# Finding the biaxial strain in the (0001) plane that gives AgOsS3 (R3c) a chosen in-plane stress

This search asks which biaxial strain in the (0001) plane gives AgOsS3 (R3c) an in-plane stress of 2.02 GPa, with a tolerance of 0.20 GPa. The answer comes from a series of calculations with PBE in GPAW. Only -2, -1, +1 and +2 % are available as settings for the runs, and any answer must be chosen from among them.

Our first calculation, at −2 %, yields −2.70 GPa.

Since the result so far is too low and since more stretching needs more tensile stress, the sensible next step is −1 %. Running it gives −1.27 GPa.

Using a straight line through the last two points, we estimate that the target lies at about +1.3 %. The run at +1 %, the nearest available setting, yields 1.02 GPa.

From a linear estimate based on the latest two runs, the target should be reached at about +1.9 %. We choose +2 % as the nearest setting and obtain 2.11 GPa.

This is close enough to 2.02 GPa to count as a match, so no further runs are needed. In total we made four runs.